We look for the biaxial strain in the (010) plane that brings the density of Mn3Se2S (C2/m) to 5.446 g/cm³, with a tolerance of 0.020 g/cm³, using PBEsol calculations in VASP 6.6.1. The runs are restricted to 0, +1.5, +3 and +4.5 %, and no other settings can be used.

We start at 0 %, which gives 5.561 g/cm³. The current value is too high, and stretching a crystal usually lowers its density. This points towards +3 %, where the result is 5.355 g/cm³. A linear estimate from the last two runs puts the target at about +1.7 %. The nearest setting we can use is +1.5 %, giving 5.458 g/cm³. That is within the tolerance, so the search finishes after three runs.